**Biaxial strain in the (001) plane required for a target volume per atom in LiInO (P4/mmm)**

This search finds the biaxial strain in the (001) plane for which LiInO (P4/mmm) reaches a volume per atom of 12.44 Å³, with a tolerance of 0.03 Å³. Runs use LDA in ABINIT. The answer must come from runs at -2.25, -1.5, -0.75 and 0 %, since these are the only settings that can be computed.

Starting at 0 % gives 12.61 Å³. Stretching a crystal usually gives it more volume. As the value is too high, -0.75 % is the next setting to try. It gives 12.44 Å³. The target is met within the tolerance, which ends the search.